**Volume per atom as a means of setting the pressure of ZnSe (zinc blende)**

At which volume per atom does the pressure of ZnSe (zinc blende) reach −1.1 GPa, within 0.4 GPa? Calculations with PBE+D4 in VASP are used to answer this. Calculations are available at 21.391, 22.723, 23.213, 23.667 and 24.122 Å³ and at no other settings.

At 23.667 Å³, the starting point, the result is −2.3 GPa. So far the result is too low. It is known that a smaller volume means a higher pressure, and this points the search toward 23.213 Å³. The value there is −1.2 GPa. Since this falls within the tolerance, the search is complete.